# Identifying a candidate with the required density among crystals of space group P-6m2 that contain nitrogen

The aim is to find which of 12 crystals of space group P-6m2 that contain nitrogen has a density of 5.3 g/cm³, to within 0.3 g/cm³. The density is calculated for one candidate at a time with PBE in VASP 6.6.1.

The search is guided by the mean atomic mass, which is already known for all candidates:

| candidate | mean atomic mass (u) |
|---|---|
| TaNb4N5 | 62 |
| Hf2Ta2CN3 | 97 |
| Nb3VN4 | 48 |
| TiTaNbN3 | 61 |
| Al3WN4 | 40 |
| RuMoN2 | 56 |
| TaNbN2 | 75 |
| Ta2VN3 | 76 |
| Na6PN | 23 |
| TiV2CN2 | 32 |
| TaCrN2 | 65 |
| Hf3MoN4 | 86 |

For crystals of space group P-6m2 that contain nitrogen, previous results indicate that the density is mostly higher where the mean atomic mass is higher, and the search makes use of this.

Starting with TaNb4N5 gives a density of 9.3 g/cm³.

The result lies above the target. The next choice, TiV2CN2, has a lower mean atomic mass of 32 u and gives 5.7 g/cm³.

Drawing a straight line through the two latest results gives a mean atomic mass of about 29 u. Na6PN, with 23 u, is the nearest of those remaining and gives 1.8 g/cm³.

On the basis of the search rule and the values obtained, the required mean atomic mass lies between 23 u and 32 u. None of the candidates not yet calculated has a mean atomic mass in this interval, and the search therefore stops here. The nearest value obtained was 5.7 g/cm³, for TiV2CN2.